Using r2SCAN in GPAW 26.7.0, we calculate the maximum gap near the Fermi level of one candidate after another from 9 point defects in crystals that contain zirconium until one comes within 0.1 eV of 3.8 eV.

The table below lists the distance to the site's neighbours of each candidate, taken from earlier calculations.

```
candidate,crystal structure,defect,mean distance to neighbours (Å)
ZrC,P6_3mc,"Sn-doped, cell of 36 atoms",2.214
Zr3Si3N8,R3,"Ge-doped, cell of 28 atoms",2.389
ZrSe2,P2_1/c,25% Ta,2.669
ZrHf3Se8,P-4m2,12.5% Cl,2.728
ZrSiC2,R3m,"Ga-doped, cell of 28 atoms",2.160
ZrSn3O8,Immm,"In-doped, cell of 24 atoms",2.148
Zr3GeO8,I-42m,"Ta-doped, cell of 24 atoms",1.973
ZrO2,P4_2/mnm,25% F,2.294
ZrSn3S8,R-3m,"Se-doped, cell of 24 atoms",2.676
```

Among point defects in crystals that contain zirconium, a larger distance to the site's neighbours has mostly gone together with a smaller maximum gap near the Fermi level in earlier results, and this is used to choose among the candidates.

The first candidate is ZrSe2 with 25% Ta, whose maximum gap near the Fermi level comes out as 0.5 eV.

As the result lies below the target, the next choice is In-doped ZrSn3O8, with a smaller distance to the site's neighbours of 2.148 Å. It gives 2.7 eV.

The result is below the target. We therefore move to a smaller distance to the site's neighbours and take Ta-doped Zr3GeO8 (1.973 Å), which gives 3.8 eV.

This is the crystal that was sought, so the search stops after three runs.